For Rb2Se (antifluorite), the pressure giving a density of 3.30 g/cm³ within 0.02 g/cm³ is sought by calculation (r2SCAN, GPAW). Settings that can be run are limited to 0, 0.5, 1 and 2 GPa.

At 0 GPa the first run gives 3.20 g/cm³.

The value is too low. Pressure raises the density, so the search moves to 0.5 GPa, which gives 3.29 g/cm³. The target was 3.30 g/cm³, and this result is within tolerance. Done.